Strain along [1-100] under uniaxial stress as a means of fixing the volume per atom of ZrSn3Se8 (P-3m1)

Target: a volume per atom of 26.149 Å³ ± 0.020 Å³ for ZrSn3Se8 (P-3m1). Parameter varied: strain along [1-100] under uniaxial stress. Method: SevenNet-l3i5+D3(BJ), SevenNet 0.13.0. No setting other than -1.5, 0, +1.5 and +3 % can be used in the runs.

Starting at 0 %, the calculation yields 25.923 Å³. The current result is too low. It is known that stretching a crystal usually gives it more volume, so the search moves to +3 %, where the value is 26.137 Å³. This is within the tolerance, and the search ends.